Matching a set defect formation energy across zirconium vacancies

The question is which of 12 zirconium vacancies has a defect formation energy of 3.873 eV, within 0.600 eV. The defect formation energy is calculated for one candidate at a time with PBEsol in Quantum ESPRESSO.

Earlier calculations provide the maximum shift of a host atom for all candidates. The table gives them.

```
candidate  crystal structure                                       defect  max. shift of a host atom (Å)
Zr                       hcp                 Zr vacancy, cell of 35 atoms                            0.0
ZrRuP                  P-62m                 Zr vacancy, cell of 26 atoms                            0.4
ZrHfTi2N4               Pmmm                 Zr vacancy, cell of 31 atoms                            0.1
ZrHfC2                  Pmmn                 Zr vacancy, cell of 31 atoms                            0.1
ZrAl2               P6_3/mmc                 Zr vacancy, cell of 35 atoms                            0.1
Zr6P2O                  C2/m  Zr vacancy (15-fold site), cell of 26 atoms                            0.1
Zr4Al2CN               P-3m1   Zr vacancy (next to 3 C), cell of 31 atoms                            0.1
ZrHfO4                Pmn2_1                 Zr vacancy, cell of 23 atoms                            0.5
Zr3N2                   R-3c                 Zr vacancy, cell of 29 atoms                            0.2
Zr3HfO8                I-42m   Zr vacancy (site 2 of 2), cell of 23 atoms                            0.3
Zr2HfTiO8                 Pm   Zr vacancy (site 1 of 2), cell of 23 atoms                            1.4
Zr3Hf2N5                C2/m   Zr vacancy (site 1 of 2), cell of 29 atoms                            0.1
```

Earlier results for zirconium vacancies show a trend. Those with a larger maximum shift of a host atom mostly have a higher defect formation energy. This guides the choice of candidate.

The calculation for the Zr vacancy in Zr comes first. Its defect formation energy is 2.135 eV.

The target is higher. Hence the Zr vacancy in ZrHfTi2N4 is tried, whose maximum shift of a host atom is larger at 0.1 Å. Its value is 3.807 eV.

With this result the search is complete after two runs. This crystal is the answer.